For InI (Cmcm), we look for the pressure at which the mean nearest-neighbour distance equals 3.17 Å to within 0.01 Å. Each run uses LDA in SIESTA. The available runs cover 0, 1, 2, 3 and 4 GPa and no other settings.

At 0 GPa, the first result is 3.19 Å.

So far the result is too high. It is known that pressure usually brings the atoms closer together. This points to 2 GPa as the next setting, which yields 3.15 Å.

The straight line through the last two results meets the target at roughly 1.0 GPa. Running at the nearest setting, 1 GPa, gives 3.17 Å.

With this, the target is met and the search is complete.